### Finding the pressure that gives SiSn (I-4m2) a target volume per atom

The target here is a volume per atom of 19.59 Å³ for SiSn (I-4m2), accepted within 0.07 Å³. Runs at different values of the pressure are calculated with PBEsol in GPAW 26.7.0 until one meets it. Runs are available only at the following settings: 0, 2, 4 and 6 GPa.

Starting at 0 GPa, the calculation returns 20.99 Å³. A result that is too high can be corrected with a known relation, namely that pressure lowers the volume per atom. Following it, the search continues at 2 GPa, which gives 20.46 Å³. The last two results define a straight line that reaches the target at about 5.3 GPa. Since the closest setting available is 6 GPa, the next run uses it and gives 19.60 Å³. The search is complete after three runs, because this value is within the tolerance.

Here is the complete set of runs from this workflow, arranged by the order of execution.

```
pressure (GPa)  volume per atom (Å³)
0                              20.99
2                              20.46
6                              19.60
```